Screening crystals that contain germanium for a target minimum direct gap

Here we look for a crystal among 11 crystals that contain germanium with a minimum direct gap of 0.5 eV, within 0.1 eV, calculating the minimum direct gap with G0W0@PBEsol in VASP 6.6.1 candidate by candidate. All calculations start from structures that had already been relaxed with rVV10. Below is the mean atomic mass of each candidate, known beforehand.

```
candidate  structure  mean atomic mass (u)
Ge2Sb2Te5      P-3m1                   114
GeSe            Pnma                    76
GeSiC2         P-6m2                    31
Ge4TeSeS2         Pm                    70
GeSnC2         P-6m2                    54
GeS             Pnma                    52
GeS             Cmcm                    52
GeSnSe2       Pmc2_1                    87
GeSnSe2       Pmn2_1                    87
GeSe        wurtzite                    76
Ge4Se3S           Pm                    70
```

Earlier results for crystals that contain germanium show that those with a higher mean atomic mass mostly have a smaller minimum direct gap, which helps guide the choice. The first crystal calculated is GeSnSe2 (Pmc2_1). Its minimum direct gap is 1.2 eV. Too high. Moving to a higher mean atomic mass, the next choice is Ge2Sb2Te5 (114 u), which yields 0.5 eV. That is close enough to 0.5 eV, which makes this the crystal the search was after.